At which share of I replaced by Br does the lattice parameter a of NaI (rock salt) reach 6.293 Å, within 0.020 Å? I answer this with PET-OMAD-S calculations in UPET. My calculations cover 0, 25, 50, 75 and 100 % and nothing else.

At 50 %, the first result is 6.194 Å. That is too low, and from one run I cannot tell which way to go, so I make a second run at 75 %. It gives 6.072 Å. Drawing a straight line through the last two results, I expect the target at about 30 %. At 25 %, the nearest setting, I get 6.306 Å. This result is within the tolerance, which ends the search after three runs.